## Adjusting biaxial strain in the (001) plane to reach a target density in AlGaSbAs (Pmm2)

Target for this search: a density of 4.85 g/cm³ for AlGaSbAs (Pmm2), within 0.01 g/cm³, set by choosing the biaxial strain in the (001) plane. The runs are done with LDA in GPAW. For now, the runs are limited to the settings -2.4, -1.6, -0.8 and 0 %.

At -0.8 %, the first result is 4.89 g/cm³. At present the value is too high. Physics tells us that stretching a crystal usually lowers its density, so 0 % comes next. Its result is 4.85 g/cm³. The search is complete after two runs, since the value meets the tolerance.